The question was at which biaxial strain in the (0001) plane the density of HfTi3CN3 (R3m) came to 7.357 g/cm³, within 0.010 g/cm³. This was answered by PET-OMat-S calculations in UPET. Runs were possible only at -1, 0, +1 and +2 %.

A first calculation at 0 % gave 7.551 g/cm³.

The value so far was too high. Since stretching a crystal usually lowers its density, the next run used +1 %, on the side this pointed to, and gave 7.454 g/cm³.

The last two results, joined by a straight line, put the target near +2.0 %. The next run was at +2 %, the closest available, and gave 7.357 g/cm³.

That met the target within the tolerance. The search was closed after three runs.